**Setting the mean nearest-neighbour distance of ZrTe (WC type) by varying the strain along [0001] under uniaxial stress**

Our question concerns ZrTe (WC type): which strain along [0001] under uniaxial stress yields a mean nearest-neighbour distance of 2.9293 Å within 0.0010 Å? We proceed by running r2SCAN calculations in GPAW 26.7.0. Calculations are available only at -2.4, -1.2, 0, +1.2 and +2.4 %, so the answer has to be one of these settings.

The search opens with a run at +2.4 %, which gives 2.9379 Å.

Because stretching a crystal usually moves its atoms apart and the current value is too high, the search moves to +1.2 %. The result there is 2.9299 Å. This is within the tolerance, so the search ends here.